Which of 9 crystals of the CsCl type has a Young's modulus of 77.3 GPa within 2.0 GPa? To answer this, candidates were calculated one after another using vdW-DF-C09 as implemented in SIESTA 5.4.2.

Earlier calculations provide the mean nearest-neighbour distance for every candidate. These values are collected in the following table.

| candidate | mean nearest-neighbour distance (Å) |
|---|---|
| LaAu | 3.1894 |
| LaZn | 3.1853 |
| MgAg | 2.8472 |
| LaAg | 3.2207 |
| AgPb | 3.1086 |
| WMo | 2.7290 |
| LaCu | 3.0755 |
| CdAg | 2.8650 |
| LiLa | 3.2996 |

Previous results for crystals of the CsCl type show a general tendency for the Young's modulus to be lower when the mean nearest-neighbour distance is larger, and candidates were chosen with this in mind. The calculation for LiLa, the first candidate, gives 33.8 GPa. Since the result is too low, a candidate with a smaller mean nearest-neighbour distance was selected, namely LaAg (3.2207 Å), which gives 37.9 GPa. As the result falls short of the target, we turned to LaZn, whose mean nearest-neighbour distance is smaller (3.1853 Å). The calculated value is 76.5 GPa. Its value matches the target of 77.3 GPa within the tolerance, so this is the crystal being looked for.